At which pressure does the band gap of InP (zinc blende) reach 0.995 eV, within 0.020 eV? We answer this with calculations using RPBE in GPAW 26.7.0. Before these calculations, the crystal structures had been relaxed with a different method, PBEsol. Runs are available at 0, 2, 4 and 6 GPa and at no other settings.

A first calculation at 0 GPa yields 0.838 eV.
The value from the first run, made at the end of the range, is too low. The remaining settings all lie on one side, so 4 GPa comes next. It yields 1.141 eV.
Drawing a straight line through the last two results, we expect the target near 2.1 GPa. We run at 2 GPa, the closest setting we can use, and get 0.998 eV.
This lies within the tolerance, so we are done.

To close this part, the following table gathers all the runs in the order they were carried out.

```
pressure (GPa),band gap (eV)
0,0.838
4,1.141
2,0.998
```